The question here is which of 11 films that contain oxygen has a net spin moment per atom of 0.32 μB, within 0.02 μB. The net spin moment per atom is calculated with r2SCAN in the unnamed plane-wave code, for one candidate at a time. For each of the candidates, the density of states near the Fermi level has been determined in previous calculations. The values are as follows.

\begin{tabular}{lrrr}
\hline
candidate & crystal structure & film & DOS within 0.2 eV of the Fermi level (states/eV per atom) \\
\hline
Ba3IrSO5(010) & – & 12 Å, S at the surface & 0.294 \\
Sr2FeO3(001) & Immm & 12.4 Å & 0.117 \\
Sr2CrO4(001) & I4/mmm & 6.3 Å & 0.450 \\
CaRuO3(100) & Pnma & 11.1 Å & 0.199 \\
NaCr2Ag3O4(10-10) & – & 10 Å, Na at the surface & 0.284 \\
HfVO4(010) & Cmmm & 13.2 Å & 0.154 \\
Cr2Ag3AuO4(10-10) & – & 10 Å, Au at the surface & 0.242 \\
Sr2VO4(001) & I4/mmm & 18.8 Å & 0.313 \\
TiRuO4(010) & Cmmm & 9.9 Å & 0.285 \\
VO2(101) & P4\_2/mnm & 7.2 Å & 0.214 \\
MnZn2CdO4(110) & – & 9 Å, Mn at the surface & 0.051 \\
\hline
\end{tabular}

Earlier results for films that contain oxygen show that those with a higher density of states near the Fermi level mostly have a smaller net spin moment per atom. This guides the choice among the candidates.

We begin with Sr2CrO4(001), for which the calculation gives 0.29 μB.

Being too low, this points towards a lower density of states near the Fermi level. The candidate Sr2VO4(001), with a density of states near the Fermi level of 0.313 states/eV per atom, gives 0.14 μB.

That Sr2VO4(001) moves the result away from the target runs against the rule of thumb and indicates that more than the density of states near the Fermi level is involved. The search continues from here. Since the result falls short of the target, we turn to a lower density of states near the Fermi level and take VO2(101), with 0.214 states/eV per atom, which gives 0.33 μB.

With this value inside the tolerance, the crystal in question has been found.